The question addressed here is what strain along [001] under uniaxial stress gives Bi3Sb (Pm) a mean nearest-neighbour distance of 3.0168 Å, allowing a deviation of 0.0006 Å. It is answered by calculations with LDA in SIESTA. The setting may take the values 0, +0.75, +1.5 and +2.25 % and no others.

The first run, at 0 %, gives 3.0184 Å.

With the first run at the outermost setting and its value too high, only settings on the opposite side are left to consider. The next run, at +0.75 %, gives 3.0153 Å.

The results for 0 % and +0.75 %, which are neighbours among the available settings, lie on opposite sides of 3.0168 Å, and neither is within the tolerance. The closest result is that of +0.75 %, namely 3.0153 Å. Drawing a straight line between the two results, the target is met at about +0.39 %.